### The density of crystals of space group P6_3mc that contain sulfur: a search for a wanted value

Among 9 crystals of space group P6_3mc that contain sulfur, we look for one whose density is 4.36 g/cm³, to within 0.08 g/cm³. Each candidate is calculated separately with r2SCAN+D3(BJ)-ATM, using the unnamed code.

The following table shows the mean atomic mass for all candidates, taken as known.

```
candidate  mean atomic mass (u)
WSeS                      98.29
ZnIn2S4                   60.47
AlS                       29.52
GaS                       50.89
InS                       73.44
ZnS                       48.72
CuS                       47.80
MoSeS                     68.99
SnS2                      60.94
```

To choose among the candidates, we use a trend seen in earlier results for crystals of space group P6_3mc that contain sulfur: those with a higher mean atomic mass mostly show a higher density. Our starting candidate is ZnS. Its density turns out to be 4.18 g/cm³. We are below the target, and a crystal with a higher mean atomic mass comes next: GaS, at 50.89 u. Its result is 3.89 g/cm³. The result for GaS moved away from the target, against the rule of thumb, so the mean atomic mass is not all that counts. We continue the search. Since the value is too low, the next candidate should have a higher mean atomic mass. We take ZnIn2S4, with 60.47 u, which gives 4.40 g/cm³. That matches the target of 4.36 g/cm³, so this is the crystal we wanted, and the search is complete after three runs.